### Finding the share of O replaced by S at which SrSnO3 (Imma) reaches a target lattice parameter c

The lattice parameter c of SrSnO3 (Imma) depends on the share of O replaced by S. Using PET-OMat-S in UPET 0.3.1, we search for the setting that brings it to 5.847 Å, within 0.002 Å. Runs are available at 0, 2.78, 4.17 and 16.67 % and at no other settings.

The first run, at 16.67 %, gives 5.909 Å. An initial value above the target, obtained at the limit of the range, left settings on only one side to try. Next was 4.17 %: 5.854 Å. From the last two runs, a linear estimate gives about 2.6 %. The next run is made at 2.78 %, the setting closest to it, with the result 5.848 Å. This result lies within the tolerance of the target, and the search ends here.

The table below lists all runs described above, in the order in which they were carried out.

| share replaced (%) | c (Å) |
|---|---|
| 16.67 | 5.909 |
| 4.17 | 5.854 |
| 2.78 | 5.848 |